The task is to find, among 12 crystals of space group I-4m2, one whose elastic constant C44 is 48 GPa to within 2 GPa. Each candidate is calculated separately with SevenNet-l3i5+D3(BJ) in SevenNet 0.13.0.

From earlier calculations we know the volume per atom of each candidate. These values are collected below.

```json
[
  {"candidate": "SiGeSn2O8", "volume per atom (Å³)": 11.3},
  {"candidate": "NbInSiGeO8", "volume per atom (Å³)": 11.3},
  {"candidate": "Mg2CdHg2S5", "volume per atom (Å³)": 24.3},
  {"candidate": "Zn5TeSe2S2", "volume per atom (Å³)": 22.4},
  {"candidate": "Ti2SiGeO8", "volume per atom (Å³)": 10.2},
  {"candidate": "ZrHfGe2O8", "volume per atom (Å³)": 11.8},
  {"candidate": "Hf2SiSnO8", "volume per atom (Å³)": 12.0},
  {"candidate": "Zr2SiGeO8", "volume per atom (Å³)": 11.6},
  {"candidate": "LuNbSi2O8", "volume per atom (Å³)": 10.9},
  {"candidate": "ZrHfSiGeO8", "volume per atom (Å³)": 11.4},
  {"candidate": "Hf2SiGeO8", "volume per atom (Å³)": 11.3},
  {"candidate": "NbInGe2O8", "volume per atom (Å³)": 11.7}
]
```

In crystals of space group I-4m2, as earlier results show, the elastic constant C44 is mostly lower where the volume per atom is larger. This points to which candidate to take. For the first candidate, Mg2CdHg2S5, the calculation gives 20 GPa. The value falls short of the target, which points to a crystal with a smaller volume per atom. Zn5TeSe2S2 has 22.4 Å³, and its calculation gives 32 GPa. To bring the value up, we pick a crystal whose volume per atom is smaller: Hf2SiSnO8, at 12.0 Å³. The result is 47 GPa. This is the crystal we were looking for, so the search ends here.